We seek the biaxial strain in its plane at which SbAsTe2Se (single layer) has a maximum zone-centre phonon frequency without LO shift of 190 cm⁻¹ (tolerance 1 cm⁻¹). The maximum zone-centre phonon frequency without LO shift is calculated with PBE, using CP2K 2026.2. Restrict the search to 0, +1.5, +3 and +6 %, since these are the only settings at which runs can be carried out.

The first run, at 0 %, gives 203 cm⁻¹. The first run, at the outermost setting, gave a value that is too high. With that, the search can only move in one direction. Next comes +1.5 %, with a result of 196 cm⁻¹.

A straight line through the two latest results meets the target near +2.8 %, so the next run is at +3 %: 189 cm⁻¹. This falls within the tolerance, which ends the search.